# Solution sheet: elastic constant C33 of crystals that contain molybdenum

Which of 12 crystals that contain molybdenum has an elastic constant C33 of 487.2 GPa, within 20.0 GPa? The elastic constant C33 is calculated for one candidate at a time, with PBEsol in the unnamed plane-wave code.

The formation energy of every candidate is known from earlier calculations. Here they are.

```
candidate	formation energy (eV/atom)
TaWMoN3 (P3m1)	-0.686
Al5RhMo2 (P4/mmm)	-0.232
WMoGeC (P3m1)	-0.002
ZnMoN2 (P6_3/mmc)	-0.408
TiNbMoC2 (R3m)	-0.591
WMoN2 (R3)	-0.501
VMoC2 (R3m)	0.289
MoSi2 (I4/mmm)	-0.605
TiV2MoN4 (P3m1)	-1.199
Mo3SiC2 (P6_3/mmc)	-0.095
Al3Mo2 (I4/mmm)	-0.087
NbMoN2 (P-6m2)	-0.893
```

Earlier results for crystals that contain molybdenum show that a higher formation energy mostly goes with a lower elastic constant C33. We use this to choose.

We begin with VMoC2 and get 312.2 GPa. The value is too low. A lower formation energy should help, so we try Al3Mo2 (-0.087 eV/atom). It gives 256.2 GPa. Al3Mo2 went the wrong way, against the rule of thumb. The formation energy alone does not decide the result. We continue. To raise the result, WMoN2, with a lower formation energy of -0.501 eV/atom, is calculated next: 823.2 GPa. Linear estimate for the formation energy: about -0.256 eV/atom. Nearest remaining candidate: Al5RhMo2, with -0.232 eV/atom. Result: 242.0 GPa. The last two results give a straight line. The target lies at a formation energy of about -0.345 eV/atom. Of the candidates left, ZnMoN2 is closest (-0.408 eV/atom). It gives 479.5 GPa. This is the crystal we were looking for.